# Identifying a crystal with a chosen minimum direct gap among crystals that contain selenium

Among 10 crystals that contain selenium, the aim is a minimum direct gap of 0.33 eV (tolerance 0.04 eV). Candidates are calculated one by one using LDA (VWN) in FLEUR. All structures had been relaxed with PBEsol prior to these calculations. The following table gives the known mean atomic mass of every candidate.

| candidate | structure | mean atomic mass (u) |
|---|---|---|
| Ca2TeSe | P4/nmm | 71.68 |
| Zn2CdTeSe2 | P3m1 | 88.12 |
| Pb3TeSe2 | P-3m1 | 151.19 |
| PbSe | rock salt | 143.09 |
| CsNaSe | P4/nmm | 78.29 |
| Cd3Se2S | P3m1 | 87.87 |
| MgCd2Se3 | P3m1 | 81.01 |
| Pb3TeSeS | I4mm | 143.37 |
| RbLaSe2 | R-3m | 95.58 |
| ZnCd3Se2S2 | Cmm2 | 78.08 |

Among crystals that contain selenium, previous calculations indicate that those with a higher mean atomic mass tend to have a smaller minimum direct gap. The search uses this trend.

For RbLaSe2, the first candidate, the minimum direct gap comes out as 2.42 eV. The result exceeds the target. We turn to Pb3TeSe2, whose mean atomic mass is higher at 151.19 u, and obtain 0.32 eV. This is the crystal sought, and the search ends after two runs.